Matching a required surface energy within a set of films with (11-20) faces

The task is to find which of 12 films with (11-20) faces has a surface energy of 2.3 J/m², within 0.1 J/m². The surface energy is calculated for one candidate at a time with PET-MAD-S 1.6 in UPET 0.3.1. Earlier calculations give the mean nearest-neighbour distance of each candidate, listed below.

| candidate | crystal structure | film | mean nearest-neighbour distance (Å) |
|---|---|---|---|
| Zn3Te2Se(11-20) | P3m1 | 4.2 Å | 2.479 |
| PtSb2(11-20) | P-3m1 | 3.9 Å | 2.605 |
| BeTe(11-20) | wurtzite | 16.0 Å | 2.419 |
| SiC2(11-20) | P3m1 | 7.3 Å | 1.658 |
| WMoC2(11-20) | P-6m2 | 7.2 Å | 2.109 |
| Al3Ag(11-20) | P-6m2 | 13.0 Å | 2.759 |
| ZrTiCS(11-20) | R3m | 6.7 Å | 2.217 |
| Be2CdHgS4(11-20) | P3m1 | 5.6 Å | 2.208 |
| TaGaC2(11-20) | R3m | 3.4 Å | 1.937 |
| Zn5Se2S3(11-20) | R3m | 5.8 Å | 2.309 |
| HfMoN2(11-20) | P-6m2 | 3.6 Å | 2.022 |
| Sc3InN4(11-20) | R-3m | 4.8 Å | 2.155 |

The choice of candidate follows a trend from earlier results for films with (11-20) faces: where the mean nearest-neighbour distance is larger, the surface energy is mostly lower.

1. The first candidate is Zn3Te2Se(11-20), with a surface energy of 0.3 J/m².
2. Since the value is below the target, a crystal with a smaller mean nearest-neighbour distance is chosen next. This is TaGaC2(11-20), at 1.937 Å, and it gives 1.9 J/m².
3. The result is too low, so the next candidate has a smaller mean nearest-neighbour distance: SiC2(11-20), with 1.658 Å. It gives 2.3 J/m².

With this value inside the tolerance, the crystal is the one sought, and the workflow finishes after three runs.